## Finding the pressure at which Al4Sb2AsP (Pm) reaches a target minimum direct gap

At which pressure does the minimum direct gap of Al4Sb2AsP (Pm) come to 1.290 eV, within 0.009 eV? This was determined from HSE06@PBE calculations in GPAW 26.7.0. Structural relaxation had been carried out beforehand with PBE. Only the settings 0, 1.5, 3 and 4.5 GPa are accessible in the present set of runs.

The first run, at 1.5 GPa, gives 1.345 eV. A second run at 0 GPa, made because the first value was too high and the direction not yet known, yields 1.405 eV.

A straight line through the last two runs reaches the target at about 2.9 GPa. The nearest available setting, 3 GPa, gives 1.288 eV. This meets the target: at 3 GPa, the value is 1.288 eV, after three runs in total.